We have 11 crystals of space group R3 and want one with a minimum direct gap of 1.79 eV, give or take 0.08 eV. The minimum direct gap is obtained from TPSS calculations in VASP 6.6.1, for one candidate after another. Structural relaxation was carried out earlier with PBE and not repeated for these calculations. For each candidate the mean atomic mass is known in advance, as shown in the following table.

| candidate | mean atomic mass (u) |
|---|---|
| Al2GaInO6 | 33.5 |
| AgSn2SbO6 | 56.3 |
| ScAlBi2O6 | 58.6 |
| HfZn2SiO6 | 43.3 |
| Li2TaAsO6 | 36.6 |
| Li2TaSbO6 | 41.3 |
| HfZn2PbO6 | 61.2 |
| HfZn2GeO6 | 47.8 |
| HfZn2SnO6 | 52.4 |
| Hf2AgSbO6 | 68.3 |
| ScAlGa2O6 | 30.7 |

In earlier results for crystals of space group R3, candidates with a higher mean atomic mass have mostly had a smaller minimum direct gap, which points the search in a useful direction.

We start with HfZn2PbO6, whose minimum direct gap comes out as 1.54 eV. To bring the value up, we pick AgSn2SbO6, whose mean atomic mass of 56.3 u is lower. This yields 1.74 eV. So this crystal is the answer, matching 1.79 eV closely enough.